## Finding the biaxial strain in the (010) plane that gives ScAl4InN6 (Cm) the wanted density

At which biaxial strain in the (010) plane does the density of ScAl4InN6 (Cm) come to 4.104 g/cm³, within 0.007 g/cm³? We answer this with PBEsol calculations in GPAW. The settings we can compute are limited to -1.5, -0.75, 0, +0.75 and +1.5 %.

We start at 0 %, which gives 4.144 g/cm³.

So far the result is too high. We know that stretching a crystal usually lowers its density, and that points the search toward +0.75 %. The run with +0.75 % gave 4.106 g/cm³.

That is within the tolerance, so the search stops here.